Among 10 crystals that contain aluminium, we look for an electronic permittivity of 6.39 with a tolerance of 0.20. The electronic permittivity of each candidate is calculated with LDA in VASP 6.6.1, one at a time. The table below lists the minimum direct gap for each candidate. These values come from earlier calculations.

| candidate | structure | minimum direct gap (eV) |
|---|---|---|
| YAlO3 | cubic perovskite | 3.4 |
| YAlO3 | R-3 | 4.7 |
| AlGaIn2O6 | R3 | 2.5 |
| ScAlN2 | P-6m2 | 1.9 |
| Al3InN4 | Pm-3m | 3.3 |
| AlInO3 | R3c | 2.6 |
| Al4AsP3 | Pmm2 | 1.3 |
| AlGaO3 | R32 | 4.5 |
| Al3AsP2 | P3m1 | 2.4 |
| LaLuAl2O6 | R32 | 4.9 |

To decide which candidate to try, we use what is known about crystals that contain aluminium. Earlier results show that those with a larger minimum direct gap mostly have a lower electronic permittivity.

The first calculation is for AlInO3 and gives 4.13. The value is short of the target, so a crystal with a smaller minimum direct gap comes next. For Al4AsP3, with 1.3 eV, the result is 8.61. From the last two results, a straight line points to a minimum direct gap near 1.9 eV. ScAlN2 is nearest among those left, with 1.9 eV, and gives 6.27. The result lies within the tolerance around the target, which makes this crystal the answer to the search.